Let's find the strain along [001] under uniaxial stress at which the band gap of BaO2 (I4/mmm) hits 1.986 eV, within 0.006 eV. We use VASP with PBEsol for each run. The list of possible settings is short: -3, -2, -1 and 0 %. Nothing outside that list can be run.

At 0 %, our first calculation comes out at 2.096 eV.
Starting at the edge of the available settings gave a value above what we want. Nothing lies past that edge, so the search can only continue inward, with −2 %. That run gives 2.022 eV.
The linear estimate from the last two runs is about −3.0 %. We take −3 %, the nearest setting we have, which gives 1.986 eV.
That falls within the tolerance, so we are done.